# Finding the strain along [100] under uniaxial stress at which Si3GeC2 (Imm2) reaches a target volume per atom

Question: at which strain along [100] under uniaxial stress does the volume per atom of Si3GeC2 (Imm2) reach 13.165 Å³, within 0.010 Å³? Calculations with PBEsol in VASP answer it. Runs are possible only at -1.6, -0.8, 0, +0.8 and +1.6 %.

The first try uses 0 % and yields 13.034 Å³.
The value so far is too low. Since stretching a crystal usually gives it more volume, the next run uses +1.6 %. It gives 13.159 Å³.
The result is close enough to the target of 13.165 Å³. The search stops here.